The task was to find the share of Te replaced by S that brought the lattice parameter a of VMo3Te8 (Pm) to 5.9489 Å, within 0.0200 Å. Calculations were done with r2SCAN+D3(BJ) in VASP. Runs were possible only at 0, 37.5, 50, 75 and 100 %.

At 50 %, the first result was 5.9954 Å. The result exceeded the target. To find the direction, a second run followed at 0 %, which gave 6.3626 Å. The direction was wrong, so we turned to 100 % on the opposite side. This gave 5.7062 Å. A linear estimate from the last two runs put the target near 63 %, so we ran at 75 %, the closest setting available. It gave 5.9518 Å. It was within the tolerance, so the search stopped there.